### Determination of the biaxial strain in the (0001) plane at which Si3Ge2C5 (P3m1) attains a target density

The biaxial strain in the (0001) plane at which the density of Si3Ge2C5 (P3m1) reaches 4.59 g/cm³, within 0.02 g/cm³, was sought by calculations at the PBEsol level with VASP 6.6.1. The accessible settings are restricted to -3, -1.5, 0, +1.5 and +3 %, and no runs are possible at any other value.

Initially, 0 % was used, and 4.35 g/cm³ was obtained.

A value that is too low has been obtained up to this point. Since stretching a crystal usually lowers its density, the setting -3 % is selected next, and the result is 4.59 g/cm³.

The target of 4.59 g/cm³ is thus met within the tolerance, and the search is ended after two runs.